Task: find the pressure at which the density of ScGaO3 (R3c) reached 5.244 g/cm³, within 0.010 g/cm³. Calculations were run with PBEsol in CP2K. Only the settings 0, 2.5, 5, 7.5 and 10 GPa were available for runs.

Started at 0 GPa. Result: 5.048 g/cm³. The value so far was too low. Since pressure raises the density, the next run used 5 GPa, on the side this pointed to, and gave 5.182 g/cm³. A linear estimate placed the target at about 7.3 GPa. The run was made at 7.5 GPa instead, as the nearest possible setting, and gave 5.245 g/cm³. The result lay within the tolerance, so the search stopped there.